We want the strain along [110] under uniaxial stress at which SrCaZrTiO6 (P4/n) has a density of 4.72 g/cm³. A deviation of up to 0.01 g/cm³ is acceptable. The calculations use rigid-ion Morse in LAMMPS. Runs are available only at -2.4, -1.2, 0, +1.2 and +2.4 %.

The first run, at -1.2 %, gives 4.78 g/cm³. So far the value is too high. We know that stretching a crystal usually lowers its density. The search therefore moves to +1.2 %. The result is 4.72 g/cm³. This meets the target within the tolerance. The search took two runs.